**Adjustment of pressure to reach the required maximum atomic spin moment of Fe2BiP (P-6m2)**

For Fe2BiP (P-6m2), the pressure was sought at which the maximum atomic spin moment equalled 1.230 μB to within 0.010 μB. All runs used PBE in SIESTA. Only the settings 0, 2.5, 5 and 7.5 GPa were available for runs.

A first calculation at 0 GPa returned 1.325 μB.

The search started from an end setting, where the value was found to be too high. This left settings on one side only. 2.5 GPa followed and yielded 1.231 μB.

The tolerance was met, and the search ended here.